We look among 12 crystals that contain indium for one whose effective electron mass is 0.40 mₑ, to within 0.02 mₑ. Each candidate is calculated separately with PBE in CP2K 2026.2.

From earlier calculations, the minimum direct gap of each candidate is already known:

| candidate | structure | minimum direct gap (eV) |
|---|---|---|
| Sc2Al2InN5 | R-3m | 1.7 |
| ScAlGaInS6 | Cm | 1.3 |
| InCu2BiO4 | P2/m | 1.6 |
| ScInO3 | R3c | 2.6 |
| AlGaInN3 | Imm2 | 1.0 |
| AlInCu2O4 | P-3m1 | 1.2 |
| Al2GaInAs3P | Pm | 0.8 |
| Al2In3N5 | R3m | 0.4 |
| Sc6AlInN8 | Pmmm | 0.5 |
| AlInSi2O7 | C2/m | 2.9 |
| Al3In2As5 | R3m | 0.5 |
| ScInCdO4 | R3m | 1.2 |

Earlier results on crystals that contain indium link the two properties. Where the minimum direct gap is larger, the effective electron mass is mostly larger as well, and this guides which candidate to try.

The first crystal calculated is AlInSi2O7. Result: 0.46 mₑ. Too high, so we go to a smaller minimum direct gap: ScInO3 (2.6 eV), which gives 0.40 mₑ. That fits, so the search stops with this crystal after two runs.